Which of 16 crystals of four elements has a maximum zone-centre phonon frequency without LO shift of 376.17 cm⁻¹, within 9.00 cm⁻¹, is determined with Stillinger-Weber in LAMMPS, the maximum zone-centre phonon frequency without LO shift being calculated for one candidate at a time.

For each candidate, the bulk modulus from earlier calculations is shown in the table.

| candidate | structure | bulk modulus (GPa) |
|---|---|---|
| Cd3Hg3TeS5 | P3m1 | 61.73 |
| Zn5TeSe3S | Imm2 | 77.10 |
| Zn2Cd4TeS5 | P3m1 | 73.09 |
| Zn2CdHgS4 | Cm | 82.69 |
| Zn3CdSeS3 | Amm2 | 80.43 |
| Cd2Hg3Te3Se2 | Cm | 45.89 |
| Cd4Te2SeS | P3m1 | 48.18 |
| ZnCd2Hg3Te6 | P3m1 | 44.50 |
| Zn4TeSe2S | I-4 | 75.86 |
| Cd2Hg3Te3Se2 | Imm2 | 45.96 |
| Cd7Te5SeS | Cm | 46.23 |
| Cd6TeSe3S2 | P3m1 | 53.15 |
| Zn3HgSe2S2 | Pmm2 | 76.08 |
| Zn5CdSeS5 | P3m1 | 81.05 |
| Cd4Hg4SeS7 | Pm | 62.75 |
| Zn6TeSe2S3 | P3m1 | 94.28 |

For crystals of four elements, a higher bulk modulus has mostly been found together with a higher maximum zone-centre phonon frequency without LO shift. The next candidate is chosen on this basis.

A maximum zone-centre phonon frequency without LO shift of 356.03 cm⁻¹ is obtained for the first candidate, Cd6TeSe3S2.

The result falls short of the target, and a candidate with a higher bulk modulus is therefore chosen, namely Cd3Hg3TeS5 (61.73 GPa). It yields 366.39 cm⁻¹.

From a linear estimate through the last two results, the target corresponds to a bulk modulus of about 69.83 GPa. The closest remaining candidate is Zn2Cd4TeS5, with 73.09 GPa, which yields 436.76 cm⁻¹.

The last two results, joined by a straight line, suggest a bulk modulus of about 63.31 GPa. Among those left, Cd4Hg4SeS7 (62.75 GPa) is closest, and it gives 371.42 cm⁻¹.

This crystal is therefore the one sought, and the search is ended.